## Finding the strain along [0001] under uniaxial stress that gives ScAlInN3 (P3m1) the wanted band gap

The goal is a band gap of 1.50 eV for ScAlInN3 (P3m1), within 0.01 eV. We vary the strain along [0001] under uniaxial stress and calculate each setting with PBEsol in Quantum ESPRESSO. Only 0, +1, +2 and +3 % are available as settings for the runs.

Starting at 0 %, we obtain 1.65 eV. We begin at the edge of the range and get a value that is too high. This leaves one direction open, so we continue with +2 % and obtain 1.50 eV. This lies within the tolerance, so the search stops here after two runs.